Calculations with PET-OMAD-S in UPET are used to find at which shear strain between [100] and [001] the mean nearest-neighbour distance of TaP (I4_1md) equals 2.506 Å, within 0.001 Å. Calculations are available only at 0, +1.12, +2.25 and +3.38 %.

The calculation at 0 %, the first in the series, gives 2.510 Å.

At the first setting, which lies at the edge of the range, the value was too high. The search continues on the only side left, with +1.12 %, and the result is 2.506 Å.

Since the value is now within the tolerance, no further runs are needed. The search took two runs in all.